## Search for the biaxial strain in the (110) plane at which AlAgSe2 (I-42d) reaches a target in-plane stress

Runs with PET-MAD-S 1.6 in UPET 0.3.1 determine at which biaxial strain in the (110) plane the in-plane stress of AlAgSe2 (I-42d) comes to −1.25 GPa, within 0.20 GPa. No settings other than -3, -1.5, +1.5 and +3 % are available for runs.

A first run at −3 % yields −2.46 GPa. The current value is too low. It is known that more stretching needs more tensile stress. The next setting is therefore −1.5 %, giving −1.26 GPa. This meets the target within the tolerance. The search ends after two runs.